The problem is to find which of 13 crystals of space group F-43m has a band gap of 6.681 eV, within 0.200 eV. The band gap is calculated with PBE0 in VASP 6.6.1, for one candidate at a time. All structures entered the calculations in the form obtained from an earlier relaxation with PBEsol. We have at our disposal the mean atomic mass of each candidate, listed in the table below.

```
candidate    mean atomic mass (u)
SiGeO4                         27
Mg4TiSiO8                      22
CsRbTlBiCl6                    84
Mg4SiGeO8                      23
BaNaCeSbO6                     52
Mg4SiSnO8                      27
MgSc4ZnSe8                     64
CsRbNaScF6                     40
CsKMnF6                        38
Mg4SiPbO8                      33
BaSrVGaO6                      44
MgSc4CdSe8                     68
MgZnAl4O8                      23
```

Earlier results for crystals of space group F-43m show that those with a higher mean atomic mass mostly have a smaller band gap. This guides the choice of the next candidate.

Starting with MgSc4CdSe8, we obtain 2.370 eV.

As the result is too low, we proceed to Mg4SiPbO8, whose mean atomic mass of 33 u is lower. The calculation gives 4.136 eV.

Too low a value calls for a lower mean atomic mass. The next candidate is Mg4SiGeO8, at 23 u, and it yields 6.598 eV.

The value is within the tolerance of the target, and this crystal is the one sought.